I searched for the biaxial strain in the (010) plane at which the density of PdPtSe4 (P2_1/c) comes to 8.086 g/cm³, with a tolerance of 0.020 g/cm³, running PBEsol in VASP. Keep in mind that I can only compute at -3, -2, -1 and 0 %.

At -1 % the first calculation gives 7.954 g/cm³.

At this point the value is too low. Since stretching a crystal usually lowers its density, I moved to -2 %, which gave 8.093 g/cm³.

This is close enough to 8.086 g/cm³, so no further runs were needed.

For exactly 8.086 g/cm³, interpolation between the runs gives about -1.95 %.